Looking for a crystal with a chosen formation energy among crystals that contain aluminium

My aim was to find a crystal among 12 crystals that contain aluminium with a formation energy of -0.145 eV/atom, allowing a deviation of 0.020 eV/atom. Each candidate was calculated separately with PBE in the unnamed plane-wave code.

The table below lists the volume per atom of each candidate, taken from earlier calculations.

| candidate | volume per atom (Å³) |
|---|---|
| Al3SbAs2 (Pm) | 25.57 |
| Al2Ga3AsP4 (R3m) | 21.40 |
| La2AlFeO6 (R-3) | 11.83 |
| Al2Ga3Sb4As (R3m) | 28.82 |
| Al2In3P5 (R3m) | 24.09 |
| Al3Ga3CoNiPt2 (Pm) | 15.25 |
| Al2GaTlSb4 (P-4m2) | 32.13 |
| Al4Ni11Cu (Pm-3m) | 11.47 |
| Al2GaInSb4 (Cm) | 31.59 |
| AlGaIn2P4 (Cm) | 23.48 |
| AlIn7As2P6 (C2) | 26.37 |
| KYAl2Au2 (Cm) | 22.96 |

Among crystals that contain aluminium, a larger volume per atom mostly goes with a higher formation energy, according to earlier results. This helped me decide which candidate to try.

For Al2GaTlSb4, the first candidate, I got a formation energy of -0.075 eV/atom.

To bring the result down, I went to Al2Ga3Sb4As, which has a smaller volume per atom (28.82 Å³). Its result was -0.190 eV/atom.

I drew a straight line through my last two results, which reaches the target at a volume per atom of roughly 30.12 Å³. I therefore chose Al2GaInSb4, whose volume per atom is 31.59 Å³, and got -0.137 eV/atom.

That meets the target of -0.145 eV/atom within the tolerance, so this is the crystal I wanted, found after three runs.